Using LDA in VASP, we searched for the strain along [100] under uniaxial stress that brings the minimum direct gap of Al2GaAs3 (Imm2) to 1.416 eV, with a tolerance of 0.003 eV. Only the settings -3.6, -2.4, -1.2 and 0 % were available for runs, and no values between them have been computed.

We began at -1.2 % and obtained 1.407 eV.

Since the value was below the target and one run alone gave no indication of direction, we tried 0 % next and obtained 1.422 eV.

The settings -1.2 % and 0 % are neighbours, and the target of 1.416 eV lies between their results, yet both miss it by more than the tolerance allows. The closest result came from 0 %, at 1.422 eV, and a linear interpolation suggests the target would be reached at about -0.5 %.